I want the pressure at which H5C9Cl (P-1) has a band gap of 1.12 eV, to within 0.02 eV. The runs are TASK calculations in VASP. The geometries come from an earlier relaxation with r2SCAN+D3(BJ). Runs are possible at 0, 2, 4 and 6 GPa only, so I have to work with those points.

First run at 2 GPa: 1.30 eV.

Too high, and the direction is unknown after one run. Second run at 4 GPa: 1.13 eV. That is inside the tolerance, and I need no further runs.